We have 14 films with (11-20) faces, and we want the one whose ionisation energy comes to 4.37 eV, give or take 0.07 eV. Each candidate gets its own RPBE+D3 calculation in GPAW. One thing to keep in mind is that the structures were relaxed with PBEsol before these calculations were done.

Earlier calculations give us the band gap of every candidate, as listed here:

<table>
<tr><th>candidate</th><th>crystal structure</th><th>film</th><th>band gap (eV)</th></tr>
<tr><td>AlAs(11-20)</td><td>wurtzite</td><td>8.0 Å</td><td>1.7</td></tr>
<tr><td>SrPbF4(11-20)</td><td>R-3m</td><td>8.3 Å</td><td>4.9</td></tr>
<tr><td>CdSiCS(11-20)</td><td>P3m1</td><td>10.0 Å</td><td>0.9</td></tr>
<tr><td>Al2SbP(11-20)</td><td>P3m1</td><td>12.3 Å</td><td>0.9</td></tr>
<tr><td>CdZnS2(11-20)</td><td>R3m</td><td>7.9 Å</td><td>2.1</td></tr>
<tr><td>GaAlAs2(11-20)</td><td>R3m</td><td>4.0 Å</td><td>1.8</td></tr>
<tr><td>GaInAsN(11-20)</td><td>P3m1</td><td>7.5 Å</td><td>0.7</td></tr>
<tr><td>KSr2AsI2(11-20)</td><td>P-6m2</td><td>9.0 Å</td><td>0.8</td></tr>
<tr><td>Sn(11-20)</td><td>R-3</td><td>7.0 Å, H-capped</td><td>0.8</td></tr>
<tr><td>GaIn2Sb3(11-20)</td><td>P3m1</td><td>6.8 Å</td><td>0.2</td></tr>
<tr><td>SrCaF4(11-20)</td><td>R-3m</td><td>4.0 Å</td><td>5.7</td></tr>
<tr><td>GaP(11-20)</td><td>wurtzite</td><td>7.7 Å</td><td>1.9</td></tr>
<tr><td>GaInSbN(11-20)</td><td>P3m1</td><td>3.9 Å</td><td>1.6</td></tr>
<tr><td>Ag2IBr(11-20)</td><td>R3m</td><td>4.5 Å</td><td>2.3</td></tr>
</table>

Among films with (11-20) faces, earlier results show that a larger band gap mostly comes with a higher ionisation energy. This guides which candidate we try next.

We begin with AlAs(11-20). The calculation gives 5.45 eV. Too high. GaIn2Sb3(11-20), whose band gap is 0.2 eV, is smaller in band gap and gives 4.35 eV. This result is close enough to 4.37 eV, which makes it the crystal we were after.